In this section I look for the pressure that brings the elastic constant C33 of BaAlGeH (P3m1) to 80.67 GPa, within 0.90 GPa, with calculations done in Quantum ESPRESSO at the PBEsol level. Only the settings 0, 2, 4 and 8 GPa were available for the runs.

At 0 GPa, the first calculation gives 63.12 GPa. A value below the target was obtained in the first run, which used a setting at one end of the range. The search is therefore continued on the one remaining side, with 4 GPa. The result is 73.08 GPa.

A straight line through the last two runs reaches the target at about 7.0 GPa, so the next run was made at the nearest available setting, 8 GPa, which gives 80.44 GPa. This meets the target of 80.67 GPa within the tolerance, which brought the search to an end.

The following table brings together each of these runs, listed in the order they were done.

| pressure (GPa) | C33 (GPa) |
|---|---|
| 0 | 63.12 |
| 4 | 73.08 |
| 8 | 80.44 |